At which share of Al replaced by Ga does the volume per atom of LiAlO2 (R-3m) reach 8.6 Å³, within 0.1 Å³? Calculations with PBEsol in the unnamed plane-wave code answer this. The possible settings are 0, 33.3, 66.7 and 100 %, and no others.

First result: 8.3 Å³, at 33.3 %. Since the value is too low and one run leaves the direction open, we test 100 % and get 8.8 Å³. From a straight line through the last two runs, the estimate is 73 %. The run at 66.7 %, nearest to it, gives 8.6 Å³. The result is within tolerance, which ends the search after three runs.